The 12 candidates are crystals of space group I4/mmm, and the aim is an elastic constant C44 of 90 GPa within 5 GPa. Calculations use PET-OMat-S in UPET, one candidate per run. The candidates and their mean nearest-neighbour distance, taken from earlier calculations:

```
candidate,mean nearest-neighbour distance (Å)
AlCo2Pt,2.5840
TiAgGe,2.6044
In3Sn,3.3823
Mn2Al,2.4128
Al2GaN3,2.0376
Co2Ni,2.4621
NiAgRh2,2.6862
Cu8Ru,2.5524
Co2Ag,2.4804
V3Ni2,2.5281
Cu8Pt,2.5411
Y2In3N5,2.3174
```

Among crystals of space group I4/mmm, a larger mean nearest-neighbour distance has mostly gone with a lower elastic constant C44 in earlier results. The choice is guided by this.

For In3Sn, taken first, the elastic constant C44 is 10 GPa.

Below target, so the next candidate has a smaller mean nearest-neighbour distance: TiAgGe at 2.6044 Å, giving 37 GPa.

The result is too low, so a crystal with a smaller mean nearest-neighbour distance is taken next: Y2In3N5, with 2.3174 Å. It gives 110 GPa.

A straight line through the last two results puts the target at a mean nearest-neighbour distance of about 2.3960 Å. Of those left, Mn2Al comes nearest (2.4128 Å) and gives 174 GPa.

The rule of thumb fails for Mn2Al: its result lies further from the target. The mean nearest-neighbour distance therefore does not decide alone. More candidates follow. Since the last value exceeds the target, a candidate with a larger mean nearest-neighbour distance is chosen. AlCo2Pt (2.5840 Å) gives 89 GPa.

This crystal is the one sought, and the search ends.